Tuning the lattice parameter c of InGaZnO4 (R3m) by pressure

Calculations with r2SCAN+D3(BJ)-ATM, done in the unnamed code, are used to find the pressure at which the lattice parameter c of InGaZnO4 (R3m) comes to 25.60 Å, within a tolerance of 0.02 Å. For reference, the available settings are 0, 2.5, 5 and 10 GPa, and no others.

Starting at 0 GPa, the calculation gives 25.71 Å. So far the result is too high, and pressure usually shortens the lattice parameters. The search therefore continues with 5 GPa, and the value becomes 25.48 Å.

A linear estimate from the last two runs puts the target near 2.4 GPa. The closest setting that can be used is 2.5 GPa, and it gives 25.59 Å. The value is now close enough to 25.60 Å, and the search ends after three runs.